**Matching a target mean nearest-neighbour distance in K4VBiCl12 (R-3m) through the pressure**

To find the pressure at which the mean nearest-neighbour distance of K4VBiCl12 (R-3m) comes to 2.6423 Å (within 0.0040 Å), I ran PBEsol calculations in GPAW. As for the grid, it covers 0, 1.5, 3 and 6 GPa and nothing in between, since no other settings could be run.

A first run at 0 GPa yields 2.6600 Å.
Here the physics helps: pressure usually brings the atoms closer together. With the current value too high, the search moves to 3 GPa, giving 2.6207 Å.
Based on a straight line through the previous two runs, about 1.4 GPa should do it. Running at 1.5 GPa, the nearest option, gives 2.6420 Å.
Close enough: the result is within tolerance, and three runs were needed in total.

The full list of runs, kept in the order they were carried out, is below.

| pressure (GPa) | mean nearest-neighbour distance (Å) |
|---|---|
| 0 | 2.6600 |
| 3 | 2.6207 |
| 1.5 | 2.6420 |